**On the biaxial strain in the (001) plane required for a given mean nearest-neighbour distance in Si2GeSnO8 (Pmmm)**

At which biaxial strain in the (001) plane does the mean nearest-neighbour distance of Si2GeSnO8 (Pmmm) reach 1.858 Å, within 0.001 Å? This was determined by rigid-ion Morse calculations in LAMMPS. Only the following settings can be computed: 0, +1, +2 and +3 %.

A first calculation at +1 % gives a value of 1.853 Å. So far the value is too low. It is known that stretching a crystal usually moves its atoms apart. The search therefore continues with +3 %, and the result is 1.864 Å. A straight line through the last two runs reaches the target at about +1.9 %. The nearest available setting, +2 %, gives 1.858 Å. The tolerance is satisfied with this run, which concludes the search after three runs.